For GaN (wurtzite), which biaxial strain in the (11-20) plane brings the effective hole mass to 0.45 mₑ, within 0.01 mₑ? We calculate it with LDA, using VASP. The available runs are at 0, +1.2, +2.4 and +3.6 % only.

Run one, at 0 %: 0.48 mₑ. The first run used an end of the available range and gave a value above the target. Only settings on one side remain, so +1.2 % is run next. It gives 0.45 mₑ. That lands within the tolerance around the target 0.45 mₑ, and we stop.